At which share of Cl replaced by Br does the longitudinal speed of sound of NaCl (rock salt) reach 4.60 km/s, within 0.06 km/s? Calculations with PBEsol in VASP answer this. The available settings are limited to 0, 25, 50, 75 and 100 %.

Starting at 75 % gives a value of 3.62 km/s. With the result too low and only one run so far, a second is made at 100 %: 3.43 km/s. Because the last change moved away from the target, the next run goes to 50 % and yields 3.88 km/s.

The last step went the right way but not far enough, so the next run is at 25 %. It gives 4.22 km/s. Continuing in the same direction, the next run at 0 % gives 4.64 km/s. This lies within the tolerance of the target, so the search ends.